# Which share of S replaced by Se gives YAuS2 (P3m1) the longitudinal speed of sound we want

At what share of S replaced by Se does the longitudinal speed of sound of YAuS2 (P3m1) come to 3.18 km/s (within 0.04 km/s)? To find out, we ran PET-OMat-S calculations in UPET. Runs can only be done at the following settings: 0, 16.7, 66.7, 83.3 and 100 %.

Starting at 0 %, we get 3.31 km/s.

With the first run at one end of the range and its value too high, the remaining choices all lie on one side. Running 66.7 % gives 2.93 km/s.

The last two runs, joined by a straight line, point to about 23 %. So we take 16.7 %, the closest available setting, which gives 3.21 km/s.

This is close enough to the target of 3.18 km/s, which ends the search after three runs.